Among 13 crystals that contain phosphorus, which one has a minimum optical phonon frequency of 109.2 cm⁻¹, within 3.0 cm⁻¹? Calculations with PBEsol in GPAW 26.7.0 check one candidate at a time.

The bulk modulus of every candidate is known from earlier calculations. Here they are.

| candidate | structure | bulk modulus (GPa) |
|---|---|---|
| Al4As3P | Amm2 | 76 |
| Cs4HgP2 | R-3m | 14 |
| Mg2PCl | P-6m2 | 51 |
| In3SbAsP | Cm | 55 |
| WP | I4_1md | 262 |
| Al4SbAsP2 | Pmm2 | 73 |
| NbSiP | P4/nmm | 184 |
| ZnSnAsP | P3m1 | 62 |
| Al3AsP2 | I-4m2 | 82 |
| AlIn2AsP2 | I-4m2 | 70 |
| Al4AsP3 | Amm2 | 83 |
| Al8As5P3 | Pm | 78 |
| FePI | Pmn2_1 | 103 |

For crystals that contain phosphorus, those with a higher bulk modulus mostly have a higher minimum optical phonon frequency. This guides the choice.

1. The calculation for WP comes first. It gives a minimum optical phonon frequency of 116.6 cm⁻¹.
2. The result is above the target. We pick a crystal with a lower bulk modulus. This is NbSiP, at 184 GPa. It gives 107.6 cm⁻¹.

This is the crystal we were looking for.